We look for the biaxial strain in the (10-10) plane at which ZnCdSn2O6 (R3) has a band gap of 1.161 eV. A deviation of up to 0.006 eV is accepted. The calculations use PBEsol in Quantum ESPRESSO. We can run calculations at the following settings only: 0, +1, +2 and +3 %.

We begin with a run at 0 %. This gives 1.206 eV. With the starting setting at the edge of what is available and its result above the target, the search can only proceed in one direction. It moves to +2 %, where the calculation returns 1.111 eV. By a linear estimate, the target lies at about +0.9 %. We take the nearest available setting, +1 %. The result is 1.160 eV. The result lies within the tolerance. The search took three runs in total.